The goal is an effective hole mass of 0.11 mₑ, within 0.02 mₑ. We test 12 crystals that contain selenium one by one, using PBE+D3 in CP2K. All geometries had been optimized with PBE+D3(BJ) before this work. The minimum direct gap of the candidates, from earlier calculations, is listed below.

| candidate | structure | minimum direct gap (eV) |
|---|---|---|
| Sb2Se3 | Pnma | 0.8 |
| SnSeS | Cm | 0.8 |
| GaInSeS | R3m | 0.8 |
| GaInSe2 | R3m | 0.3 |
| GaSe | P-6m2 | 0.7 |
| Al2SeS | P-6m2 | 2.3 |
| Al3Ga5Se8 | P3m1 | 1.2 |
| Ga3InSe4 | Cm | 0.5 |
| In6Se5S | Cm | 0.3 |
| In2SeS | R3m | 0.5 |
| Ga5In3TeSe7 | Cm | 0.4 |
| Ga3InSe4 | P3m1 | 0.5 |

For crystals that contain selenium, minimum direct gap and effective hole mass mostly rise together in earlier results. A larger minimum direct gap therefore suggests a larger effective hole mass.

We start with Sb2Se3. It gives 0.40 mₑ.

Since the value is too high, we try In6Se5S. Its minimum direct gap of 0.3 eV is smaller. The result is 0.11 mₑ.

The result is close enough to 0.11 mₑ, so this is the crystal looked for.